The question considered here is the biaxial strain in the (001) plane at which ZrHf3Se2S6 (Pm) attains an effective hole mass of 0.620 mₑ, with a tolerance of 0.007 mₑ. Calculations with optB86b-vdW, carried out in VASP, are used to answer it. The geometries were not optimized with the present method. They had been relaxed with PBE+D3(BJ) in advance. Calculations are available only at 0, +1.5, +3 and +4.5 %.

A first calculation at 0 % yields 0.400 mₑ. A value that is too low at the very edge of the range leaves only one direction open. Accordingly, +3 % is tried next, with a result of 0.621 mₑ. This is within the tolerance of the target, and the search ends here.